We want to know at which biaxial strain in the (001) plane the minimum direct gap of SiGe5N8 (Pm) reaches 2.506 eV, within 0.010 eV. We answer this with PBEsol calculations in VASP 6.6.1. Runs are available at -1.5, -0.75, 0, +0.75 and +1.5 % and at no other settings.

At +1.5 %, the starting point, the calculation yields 2.346 eV. With the starting setting at the edge of what is available and its result below the target, the search can only proceed in one direction. It moves to +0.75 %, where the calculation returns 2.434 eV. Drawing a straight line through the last two points puts the target near +0.14 %. We run the closest available setting, 0 %, and obtain 2.511 eV. With this result inside the tolerance, we stop after three runs.